**Searching among crystals that contain tellurium for a given bulk modulus**

Which of 12 crystals that contain tellurium has a bulk modulus of 73.63 GPa, within 1.00 GPa? The bulk modulus is calculated with MACE-MPA-0 in MACE, one candidate at a time. The mean nearest-neighbour distance of each candidate is known from earlier calculations:

```
candidate	structure	mean nearest-neighbour distance (Å)
Zn3Te2Se	P3m1	2.5861
InTe	Pnnm	2.8750
Mg6TeSeS4	R3	2.5075
Mg2GaCuTe4	I-42m	2.6861
Zn3Te2Se	P-3m1	2.7840
Ba3Zn3As2TeO14	P321	1.9374
NaLiGeTeO6	R3	1.9787
In2CdTe2Se2	Ama2	2.6987
MnZn2Te3	Imm2	2.7026
Mn5HgTe6	P3m1	2.7917
Mg4TeSe2S	Pm	2.5701
Zn2TeSe	P2	2.5714
```

Among crystals that contain tellurium, a larger mean nearest-neighbour distance has mostly gone with a lower bulk modulus in earlier results, and the search uses this. The calculation for Zn3Te2Se (P3m1), the first candidate, yields 47.10 GPa. The value falls short of the target, so the next candidate has a smaller mean nearest-neighbour distance. NaLiGeTeO6, at 1.9787 Å, gives 50.98 GPa. The result is below the target. We move to a smaller mean nearest-neighbour distance and take Ba3Zn3As2TeO14 (1.9374 Å), which gives 73.21 GPa. The crystal fits the target 73.63 GPa. The search is finished.